Of 14 crystals that contain tantalum, one was sought with a band gap of 3.77 eV, within 0.20 eV. The band gap was calculated candidate by candidate, using HSE06 in VASP. Structures used here came from an earlier relaxation with r2SCAN. Candidates, with their mean atomic mass already known:

```
candidate,mean atomic mass (u)
ScTaO4 (P2/c),48.3
Ta2AsP (Cm),116.9
TaIrO4 (Pmn2_1),72.9
TiTaPb2O6 (P4/mmm),73.9
Ta2O5 (Pmmn),63.1
Ta2PtW (Ama2),185.2
TaAlO4 (P-4m2),45.3
TaAlO4 (P2_1),45.3
HfTaO4 (P-42_1m),70.6
Li2Ta4O11 (R-3c),53.7
Ta3MoC4 (Pm-3m),85.9
Ta3NbRu4 (I4/mmm),130.0
Ca3Ta2O8 (R-3m),46.9
Na2TaNbO6 (R-3),41.6
```

Guide for the choice: in earlier results for crystals that contain tantalum, those with a higher mean atomic mass mostly had a smaller band gap.

A first calculation on Ca3Ta2O8 gave a band gap of 5.72 eV. Since the value was too high, the next candidate needed a higher mean atomic mass. TiTaPb2O6, at 73.9 u, was run and gave 0.00 eV. Linear estimate from the last two results: target at a mean atomic mass of about 56.1 u. Closest remaining candidate was Li2Ta4O11 (53.7 u). Result: 4.94 eV. The last two results, joined by a straight line, placed the target near a mean atomic mass of 58.5 u. The nearest candidate left, Ta2O5 at 63.1 u, was run next and gave 3.79 eV. Its result lay within the tolerance, so this was the crystal looked for. The search ended after four runs.